**Screening crystals that contain titanium by density of states near the Fermi level**

Question: which of 14 crystals that contain titanium has a density of states near the Fermi level of 0.70 states/eV per atom, within 0.01 states/eV per atom? The density of states near the Fermi level is calculated with PBE in SIESTA 5.4.2, one candidate at a time.

Table: mean nearest-neighbour distance for each candidate, from earlier calculations.

| candidate | structure | mean nearest-neighbour distance (Å) |
|---|---|---|
| Ti4TeSe3 | P-6m2 | 2.65 |
| TiTa2N3 | P-6m2 | 2.20 |
| ZrTiMoN3 | I4mm | 2.13 |
| Ti2Nb3CN4 | Immm | 2.17 |
| Ti3NbN4 | Cmmm | 2.13 |
| HfTiNbVN4 | P2/m | 2.18 |
| Ti4WC5 | R-3m | 2.17 |
| TiO | C2/m | 2.05 |
| HfTi4N5 | Immm | 2.14 |
| Ti2Nb3N5 | I4/mmm | 2.16 |
| Zr2TiNbN4 | Cmmm | 2.22 |
| TiW4 | Fmmm | 2.75 |
| TiCu2Mo | P-6m2 | 2.68 |
| Ti6Si2B | P-62m | 2.51 |

In earlier results for crystals that contain titanium, mean nearest-neighbour distances and densities of states near the Fermi level mostly rise together. A larger mean nearest-neighbour distance thus suggests a higher density of states near the Fermi level. First candidate: Ti2Nb3CN4, with 0.44 states/eV per atom. The value falls short of the target, so the choice moves to a larger mean nearest-neighbour distance. Ti6Si2B (2.51 Å) gives 0.65 states/eV per atom. By a straight line through the last two points, the target lies near a mean nearest-neighbour distance of 2.59 Å. Ti4TeSe3, with 2.65 Å, comes closest and gives 0.70 states/eV per atom. The search is over: this is the crystal sought. Total: three runs.